The pressure is sought at which the phonon-limited resistivity at 300 K of TiAl (P4/mmm) comes to 15.82 μΩ cm, to within 0.20 μΩ cm. Runs use r2SCAN with the unnamed plane-wave code. Calculations are available only at 0, 5, 10, 15 and 20 GPa.

Starting at 0 GPa, the run gives 17.09 μΩ cm. Because the first run, at the end of the range, gave too high a value, all remaining candidates lie on one side. The next is 5 GPa, with a result of 15.71 μΩ cm. The result lies within the tolerance, and the search stops here. Interpolation between the runs puts the exact value of 15.82 μΩ cm at about 4.60 GPa.